The question was which of 12 crystals that contain oxygen has a volume per atom of 9.951 Å³, within 0.200 Å³. The volume per atom was calculated with rigid-ion Morse in LAMMPS 22 Jul 2025, for one candidate at a time.

For each candidate, the mean atomic mass, which was known beforehand, is given in the following table.

| candidate | mean atomic mass (u) |
|---|---|
| SrTiAl2O6 (P4/mmm) | 28.54 |
| Ba3Ti2SnO9 (Cmmm) | 51.36 |
| CaTiAl2O6 (P4/mmm) | 23.79 |
| Li5AlO4 (Pmmn) | 12.57 |
| SnO2 (P4_2/mnm) | 50.24 |
| Ca4ZnO5 (I4/m) | 30.57 |
| Sc2Sn2O7 (C2/m) | 39.94 |
| ZrO2 (I4_1/amd) | 41.07 |
| Zr2SiGeO8 (Imm2) | 34.26 |
| Mg2ZnO3 (P6_3/mmc) | 27.00 |
| Mg2SiO4 (Imma) | 20.10 |
| ZrSiSnO6 (P2) | 37.11 |

The candidates were chosen with the help of earlier results for crystals that contain oxygen, in which a higher mean atomic mass mostly goes together with a larger volume per atom. First, SnO2 was calculated, with a result of 11.967 Å³. To bring the result down, ZrO2 was taken next, as its mean atomic mass of 41.07 u is lower. It gave 14.248 Å³. The rule of thumb did not hold for ZrO2: its result lies further from the target. So more than the mean atomic mass counts, and further candidates were calculated. To bring the result down, Mg2ZnO3 was taken next, as its mean atomic mass of 27.00 u is lower. It gave 11.108 Å³. By a linear estimate through the last two results, the target lies at a mean atomic mass of about 21.82 u. Among the remaining candidates, Mg2SiO4 is closest, at 20.10 u, and gave 9.880 Å³. The tolerance is met, so this is the crystal that was being looked for.